At which biaxial strain in the (10-10) plane does the volume per atom of Nb2CN (R-3m) reach 10.68 Å³, give or take 0.01 Å³? Calculations with PBEsol in Quantum ESPRESSO 7.5 can answer that. Results can be obtained for -1, -0.5, 0, +0.5 and +1 % and nothing in between.

The first run, at 0 %, gives 10.82 Å³. The value so far is too high. Since stretching a crystal usually gives it more volume, the next setting to try is −1 %, which gives 10.68 Å³. With this result inside the tolerance, the search is complete after two runs.